Here we search 15 crystals that contain antimony for one with a band gap of 0.60 eV, with a tolerance of 0.05 eV. Each step is an HSEsol calculation in VASP for a single candidate. The structures used here were relaxed beforehand with PBE, another method. Here is the mean atomic mass of each candidate, known before the search begins.

```
candidate    structure  mean atomic mass (u)
Na2NbSbO6           R3                    36
AlInSbAs          Pmm2                    85
Ge2BiSbSe5          Cm                    97
Al2Ga3Sb5          R3m                    87
Al4SbAsP2           Pm                    46
MgSnSb2           Ima2                    97
Ge2Sb2Se5           Cm                    87
InAlSb2          P-4m2                    96
In2BSb2P          P3m1                    86
AlSb         rock salt                    74
In2SbAs            R3m                   107
Ga7Sb3As2P2         P1                    76
In4SbAs3         P-43m                   101
Al2SbP             R3m                    52
GaSbAs2          P-4m2                    85
```

For crystals that contain antimony, earlier results suggest that a higher mean atomic mass usually goes with a smaller band gap. This helps us decide which candidate to try.

The first candidate is Ga7Sb3As2P2, and its band gap comes out as 0.96 eV. To bring the value down toward the target, we try AlInSbAs, with a higher mean atomic mass of 85 u. The result is 0.59 eV. This lies within the tolerance, so the search ends with this crystal.